Search over strain along [1-100] under uniaxial stress for AlBN2 (P3m1). Target Debye temperature: 1083 K within 1 K. Each run is a PBEsol calculation in Quantum ESPRESSO 7.5. The available settings are -2.25, -1.5, -0.75 and 0 %. No others can be run.

First setting 0 %. The value comes out as 1078 K.

An extreme setting was used for the first run. The value it gave was too low. The search can only move one way from there. -0.75 % came next. It gave 1083 K. This lies within the tolerance. The search ends.